The task is to find the pressure giving BaZrAl2O6 (R32) a density of 5.96 g/cm³, to within 0.01 g/cm³. Runs are done with PET-OMAD-S in UPET. Runs are possible only at 0, 2, 4 and 6 GPa.

We start at 0 GPa and obtain 5.82 g/cm³.
It is known that pressure raises the density. With the value too low, the next setting is 2 GPa, and it gives 5.89 g/cm³.
A linear estimate from the last two runs puts the target near 4.0 GPa. We run at 4 GPa, the closest available setting, and get 5.96 g/cm³.
The target, 5.96 g/cm³, is met within tolerance. Search complete.

Runs to date, in order of execution:

```
pressure (GPa)	density (g/cm³)
0	5.82
2	5.89
4	5.96
```